Screening of crystals of four elements for a chosen value of the formation energy

This search targets a formation energy of -2.4294 eV/atom (within 0.0900 eV/atom) among 14 crystals of four elements. I calculate candidates one by one with PBEsol in VASP 6.6.1.

Each candidate's mean atomic mass is known in advance, as listed in the following table.

```
candidate    structure  mean atomic mass (u)
Li4CdGeO4         C2/m                    28
PrMnCoSi2        I-4m2                    62
SrLaFe2O6          R32                    43
GaInSbAs          C2/m                    95
Al4CoCuO8        F-43m                    26
MnNiB2P2            Pm                    33
ZrHfVN3           I4mm                    60
KAlSiO4           P31c                    23
Zn2Pb3Se2S3        R3m                   101
CaGeCS            Pmm2                    39
Ge3SnTe2Se2       Pmmm                    94
NaLiIr2O6           R3                    51
Nb2VCN2           P3m1                    46
V2Ga2Fe3Co         R3m                    58
```

Among crystals of four elements, a higher mean atomic mass has mostly gone with a higher formation energy in earlier results, and I rely on this to choose among the candidates.

A first calculation for Li4CdGeO4 yields -1.3969 eV/atom.

With the result above the target, I move to KAlSiO4, whose mean atomic mass of 23 u is lower. The calculation gives -2.8586 eV/atom.

The last two results, joined by a straight line, place the target at a mean atomic mass of roughly 24 u. I take Al4CoCuO8, whose mean atomic mass of 26 u is closest, and obtain -2.4118 eV/atom.

The value agrees with -2.4294 eV/atom within the tolerance, so this crystal is the answer to the search.